Screening of crystals that contain zinc for a chosen band gap

Among 11 crystals that contain zinc, one with a band gap of 3.196 eV, within 0.090 eV, was sought by calculating candidates in sequence with VASP 6.6.1 and B1WC.

Earlier calculations give the volume per atom for every candidate, as shown below.

| candidate | structure | volume per atom (Å³) |
|---|---|---|
| Mg3ZnTeSe2S | Amm2 | 25.557 |
| ZnCdSn2O6 | R3 | 11.705 |
| HfZnN2 | P3m1 | 11.767 |
| ZnO | wurtzite | 11.698 |
| TiZnN2 | P3m1 | 10.356 |
| ZnCdO2 | Cm | 13.681 |
| ZrZnN2 | P3m1 | 12.036 |
| Zn2CdO3 | Cmc2_1 | 12.966 |
| HgZnTe2 | P3m1 | 30.846 |
| ZnCd5O6 | P31m | 15.231 |
| ZnSnO3 | R3c | 11.093 |

Earlier results show a tendency among crystals that contain zinc: a larger volume per atom mostly goes with a smaller band gap. This served as a guide for the choice.

I began with HfZnN2, which gave 3.399 eV. As the result was above the target, the next candidate needed a larger volume per atom. ZnCdO2, with 13.681 Å³, gave 1.346 eV. A straight line through the last two results put the target at a volume per atom of about 11.956 Å³. Of the remaining candidates, ZrZnN2 came nearest (12.036 Å³) and gave 3.248 eV. That places the crystal within the tolerance, and the search among the candidates ended there.